The aim of this search is to identify, among 12 crystals of two elements, one whose density equals 9.28 g/cm³ to within 0.20 g/cm³. Each candidate was calculated individually with the unnamed plane-wave code at the PBEsol level.

Known values of mean atomic mass for the candidates are collected in the table below.

| candidate | mean atomic mass (u) |
|---|---|
| KHg2 (Imma) | 146.8 |
| VCu (CsCl type) | 57.2 |
| NiPd (R-3m) | 82.6 |
| NbC (rock salt) | 52.5 |
| HfP (P6_3/mmc) | 104.7 |
| ErV (WC type) | 109.1 |
| Al2Cu (I4/mcm) | 39.2 |
| Nb8Cr (I4/mmm) | 88.4 |
| NiC6 (P6/mmm) | 18.7 |
| Be2Si (antifluorite) | 15.4 |
| NiCu3 (P6_3/mmc) | 62.3 |
| TiN (P6_3/mmc) | 30.9 |

Previous results for crystals of two elements show a general tendency for the density to be higher when the mean atomic mass is higher, and candidates were chosen with this in mind. We began with VCu, obtaining a density of 7.64 g/cm³. Since the result is too low, a candidate with a higher mean atomic mass was selected, namely NiPd (82.6 u), which gives 10.78 g/cm³. Joining the last two points by a straight line suggests a mean atomic mass of roughly 70.5 u. We therefore calculated NiCu3 (62.3 u), the closest of those left, obtaining 9.37 g/cm³. This crystal meets the requirement, and no further candidates were examined.